### Finding the strain along [11-20] under uniaxial stress that gives Al2GaInSe6 (R3) a target volume per atom

At which strain along [11-20] under uniaxial stress does the volume per atom of Al2GaInSe6 (R3) reach 22.165 Å³, within 0.010 Å³? We answer this with PET-MAD-S 1.6 calculations in UPET. We can only run the calculation at the following settings: -1, 0, +1 and +2 %.

The starting run at 0 % comes out at 21.991 Å³. The current value is too low, and since stretching a crystal usually gives it more volume, we choose +2 % for the next run. It yields 22.159 Å³. That is within the tolerance, and the search ends here.